Among 16 films with (11-20) faces, I looked for one with an ionisation energy of 4.78 eV to within 0.07 eV. The calculations were done with PBEsol in GPAW 26.7.0, one candidate at a time. From earlier calculations, the band gap of each candidate is already known. Here they are:

```
candidate         crystal structure                   film  band gap (eV)
GaAgTeSe(11-20)                P3m1                  3.8 Å            1.7
Ge2TeS(11-20)                   R3m                  8.0 Å            0.7
AlAgO2(11-20)                  R-3m                  5.8 Å            1.5
CaSb2O6(11-20)                P-31m                  5.3 Å            1.9
AlCuTe2(11-20)                 P3m1                  6.4 Å            0.2
ScAl2P3(11-20)                P-6m2                  3.6 Å            0.5
Si3Sn(11-20)                    R3m        6.1 Å, H-capped            1.4
Li2Ga2S3O(11-20)                  –  8 Å, O at the surface            2.2
BeGeAs2(11-20)                 P3m1                  7.6 Å            0.7
AlBSbN(11-20)                  P3m1                  6.8 Å            0.4
ZnCdSeS(11-20)                  R3m                  6.1 Å            1.8
Mg3ZnS4(11-20)                P-6m2                  6.3 Å            2.3
MnZnSe2(11-20)                 P3m1                  8.1 Å            0.5
BN(11-20)                  wurtzite                  6.4 Å            3.6
NaBiS2(11-20)                  R-3m                  4.0 Å            2.3
MgZnO2(11-20)                   R3m                  8.1 Å            1.9
```

In earlier results for films with (11-20) faces, the ones with a larger band gap were mostly also the ones with a higher ionisation energy, and that guided the order of the search.

I started with Mg3ZnS4(11-20), which gave 5.68 eV.

The result lies above the target. The next candidate was Si3Sn(11-20), with a smaller band gap of 1.4 eV, and it gave 4.79 eV.

Since that is close enough to 4.78 eV, this crystal is the one the search was meant to find, and the search ends after two runs.